This section finds the strain along [001] under uniaxial stress at which Bi2SeO2 (I4/mmm) has a density of 9.952 g/cm³, within 0.010 g/cm³. The runs use PET-OMAD-S in UPET 0.3.1. The calculations cover only the settings -4.5, -3, -1.5 and 0 %.

At 0 %, the first run gives 9.661 g/cm³.

The next run uses -3 % and gives 9.874 g/cm³. This choice follows from the last result, which was too low, and from the fact that stretching a crystal usually lowers its density.

A straight line through the last two runs reaches the target at about -4.1 %. The nearest setting available is -4.5 %. It gives 9.949 g/cm³.

This meets the target of 9.952 g/cm³ within the tolerance. The search is complete.